Which of 16 crystals that contain germanium has a minimum direct gap of 1.45 eV, within 0.10 eV? I calculate the minimum direct gap candidate by candidate with r2SCAN in the unnamed code. The crystal structures were relaxed beforehand with PBE.

Known beforehand is the mean atomic mass of each candidate, as listed here:

| candidate | mean atomic mass (u) |
|---|---|
| CaGe2O5 (P-1) | 33.17 |
| K2Au2GeSe4 (Fddd) | 95.63 |
| HfGe2SnO8 (Cm) | 47.54 |
| GeSnO4 (P2_1) | 42.56 |
| Zr2HfGeO8 (Pmm2) | 46.80 |
| Si3Ge2 (Imm2) | 45.90 |
| GeSe2O6 (P2_1/c) | 36.29 |
| Cd4SiGeO8 (I-4) | 48.45 |
| Ge3N4 (P31c) | 39.13 |
| ZrHfSiGeO8 (Cm) | 41.54 |
| Zr2HfGeS8 (Pmm2) | 57.50 |
| GeSnTeSe (R3m) | 99.48 |
| Hf5GeN8 (Pm) | 76.94 |
| Zr3Ge3N8 (R3) | 43.12 |
| Zn3GeO4 (R3m) | 41.60 |
| Ge5SnN8 (Pm) | 42.42 |

In earlier results for crystals that contain germanium, the ones with a higher mean atomic mass have mostly shown a smaller minimum direct gap. This guides which candidate I try next. My first calculation is for Zr3Ge3N8. It gives 1.64 eV. Too high. The next candidate has a higher mean atomic mass: Zr2HfGeO8 (46.80 u). The result is 1.41 eV. The result is close enough to 1.45 eV, so this crystal is my answer.